At which pressure does the lattice parameter a of PbS (rock salt) reach 5.7664 Å, within 0.0070 Å? Calculations with PBEsol in Quantum ESPRESSO answer this. Calculations can be done at 0, 1.5, 3 and 4.5 GPa and at no other setting.

At 0 GPa, the first run gives 5.8977 Å. It is known that pressure usually shortens the lattice parameters. With the current value too high, the search continues at 1.5 GPa, which yields 5.8521 Å. By a linear estimate from the last two runs, the target lies at about 4.3 GPa. The next run is at 4.5 GPa, the nearest available setting, and gives 5.7660 Å. The result lies close enough to 5.7664 Å, so the search stops after three runs.

For reference, the runs are listed below in the sequence in which they were performed.

```
pressure (GPa)   a (Å)
0               5.8977
1.5             5.8521
4.5             5.7660
```